## ZnS (zinc blende): finding the thickness of a film with (110) faces that gives a chosen minimum direct gap

Which thickness of a film with (110) faces brings the minimum direct gap of ZnS (zinc blende) to 2.435 eV, within 0.004 eV? Calculations with PBE, carried out in Quantum ESPRESSO, settle this. The available runs are limited to 3.9, 5.8, 7.7 and 9.6 Å.

At 9.6 Å, the calculation yields 2.342 eV.
With the first run at the edge of the range and its value too low, one side of the range is closed. The next run is at 5.8 Å. Its value is 2.433 eV.
This meets the target of 2.435 eV within the tolerance. The search stops after two runs.